Finding the share of S replaced by As that gives MgS (rock salt) a chosen lattice parameter a

The aim is to set the share of S replaced by As so that MgS (rock salt) reaches a lattice parameter a of 5.2599 Å, to within 0.0020 Å. Calculations with CHGNet 0.3.0 in the chgnet package are used for this. Only a fixed set of settings is allowed: 0, 3.7, 6.25 and 12.5 %.

We start at 6.25 %. The result is 5.2443 Å.

The result lies below the target, and one run gives no direction. So we also run at 12.5 %, which gives 5.2602 Å. That lies within the tolerance. The search is complete after two runs.